Finding the thickness of a hydrogen-capped film with (001) faces that gives Si (diamond) a chosen ionisation energy

Below, the thickness of a hydrogen-capped film with (001) faces is varied for Si (diamond) until its ionisation energy lies within 0.030 eV of 5.075 eV. The calculations were done in GPAW with PW91. All crystal structures were first relaxed with PBEsol, and the calculations were then done on those structures. Results can be looked up for the settings 5.4, 10.9, 16.3 and 21.7 Å, but not for any intermediate setting.

The first run, at 16.3 Å, gives 4.920 eV. Too low. Since one point says nothing about the direction, we make a second run at 10.9 Å, which gives 5.066 eV. Since this is within the tolerance, the search is complete.